Calculations with PBE in GPAW are used to find the biaxial strain in the (001) plane at which the mean nearest-neighbour distance of CdTe (zinc blende) equals 2.8572 Å within 0.0007 Å. Runs are restricted to -0.5, 0, +0.5 and +1 %, and the search is confined to these settings.

The search begins at 0 %, with a result of 2.8558 Å. It is known that stretching a crystal usually moves its atoms apart. Because the current value is too low, the next run used +1 % and obtained 2.8628 Å. The target lies between the results at 0 % and +1 %, so +0.5 % comes next. It gives 2.8593 Å. No setting reaches the target. The neighbouring settings 0 % and +0.5 % bracket 2.8572 Å, but neither result is within the tolerance. The closer one is 0 %, at 2.8558 Å, and a straight line between the two results would reach the target at about +0.20 %.